The aim is to find the share of Ru replaced by Ir at which Al6NiRh3Ru2 (Pmmm) has a lattice parameter b of 4.2037 Å, within 0.0030 Å. Method: PBE in the unnamed plane-wave code. The search is limited to 0, 25, 50, 75 and 100 %, as runs at other settings are not possible.

A run at 0 % yields 4.1837 Å. Starting at the extreme setting left a value that is too low. Every remaining setting lies on one side. The next run uses 50 % and gives 4.2032 Å. This is within the tolerance of the target, so the search ends.